### How the share of Ta replaced by V must be set to reach the wanted density of states near the Fermi level in TaNbC2 (C2/m)

We seek the share of Ta replaced by V at which TaNbC2 (C2/m) has a density of states near the Fermi level of 0.42 states/eV per atom (tolerance 0.01 states/eV per atom). The density of states near the Fermi level is calculated with PBEsol, using Quantum ESPRESSO. Restrict the search to 0, 33.3, 66.7 and 100 %, since these are the only settings at which runs can be carried out.

Run 1 at 33.3 %: 0.38 states/eV per atom. Since the result falls short of the target and one run gives no direction, we next try 100 % and obtain 0.46 states/eV per atom. A straight line through the two latest results meets the target near 67 %, so the next run is at 66.7 %: 0.41 states/eV per atom. This is within the tolerance of the target, so the search ends here.

The table below lists every run described above, in the order in which it was carried out.

```
share replaced (%)	DOS within 0.4 eV of the Fermi level (states/eV per atom)
33.3	0.38
100	0.46
66.7	0.41
```